## Density of NaLaTi2O6 (P4/mmm) as a function of strain along [001] under uniaxial stress

This entry determines the strain along [001] under uniaxial stress at which NaLaTi2O6 (P4/mmm) attains a density of 5.066 g/cm³, within a tolerance of 0.009 g/cm³. The calculations use PBEsol and were run in VASP 6.6.1. Only the settings -1.5, 0, +1.5 and +3 % are accessible to calculation.

A first calculation at +1.5 % yields 5.039 g/cm³.

The next run uses 0 % and gives 5.082 g/cm³. This setting was chosen because the value so far was too low, and stretching a crystal usually lowers its density. No available setting meets the tolerance. The results for 0 % and +1.5 %, which are neighbours, enclose the target of 5.066 g/cm³, and linear interpolation between them places it at about +0.6 %. The nearest result is that of 0 %, namely 5.082 g/cm³.